**A crystal with the target mean nearest-neighbour distance among crystals that contain phosphorus**

I looked for a crystal among 11 crystals that contain phosphorus whose mean nearest-neighbour distance is 2.082 Å, allowing 0.040 Å either way, using rev-vdW-DF2 in VASP on one candidate at a time. For each candidate the table gives the known mean atomic mass.

```
candidate    structure  mean atomic mass (u)
AlBP2            P-62m                    25
B2PN              Amm2                    17
PTeF             P-6m2                    59
MnPSe3            C2/m                    65
Mn2As3P2Cl3       P31m                    50
Al3B3PN5          P3m1                    18
GaB7P4N4          Pmm2                    20
Al2TlPC           P4mm                    60
SnPTe3            C2/m                   106
P2TeSeS           C2/m                    60
AlPS4             I222                    31
```

In earlier results for crystals that contain phosphorus, the mean atomic mass and the mean nearest-neighbour distance mostly rise together, with a higher mean atomic mass usually meaning a larger mean nearest-neighbour distance. This guides my choice.

Starting with AlBP2, I obtain a mean nearest-neighbour distance of 1.984 Å.

To bring the value up I go to a higher mean atomic mass: AlPS4 at 31 u gives 2.104 Å.

So this is the one, found after two runs.